### Selecting from films that contain chromium a crystal with a chosen maximum atomic spin moment

The task is to find which of 12 films that contain chromium has a maximum atomic spin moment of 3.127 μB, within 0.200 μB. The maximum atomic spin moment is calculated with LDA in CP2K 2026.2, one candidate at a time. The structures used here are not relaxed with the present method but had been relaxed earlier with PBEsol.

Previous calculations provide the density of states near the Fermi level for all candidates. They are shown in the table that follows.

```
candidate         crystal structure                     film  DOS within 0.2 eV of the Fermi level (states/eV per atom)
ZrCrCN(11-20)                  P3m1                    9.1 Å                                                       0.75
Cr3B2(101)                   P4/mbm                    5.1 Å                                                       0.90
Cr2SbTe(11-20)                P-6m2                    6.0 Å                                                       0.57
Cr2SbAs(100)                 Pmn2_1                    3.6 Å                                                       0.54
MnCrTe2(11-20)                P-3m1                    8.2 Å                                                       0.55
Cr6Co(111)                        –  11 Å, Co at the surface                                                       1.21
MnCrAs2(010)                 Pmc2_1                    6.1 Å                                                       0.68
CrMoSi2(001)                   P2_1                    4.7 Å                                                       0.88
CrO2(100)                  P4_2/mnm                    8.8 Å                                                       0.38
CrSn2(0001)                  P6_422                    7.4 Å                                                       0.74
CrB(001)                       Cmcm                    4.3 Å                                                       0.79
CrMo3C2N2(11-20)              P-3m1                    4.2 Å                                                       0.75
```

Earlier results for films that contain chromium show that those with a higher density of states near the Fermi level mostly have a smaller maximum atomic spin moment. This guides the choice of the next candidate. The search starts with CrB(001). Its maximum atomic spin moment is 1.265 μB. The result lies below the target. We therefore turn to a crystal with a lower density of states near the Fermi level, namely MnCrTe2(11-20) (0.55 states/eV per atom), and obtain 4.220 μB. A linear estimate from the last two results places the target near a density of states near the Fermi level of 0.64 states/eV per atom. The closest candidate left is MnCrAs2(010), with 0.68 states/eV per atom. It yields 3.281 μB. This crystal is therefore the one we were looking for.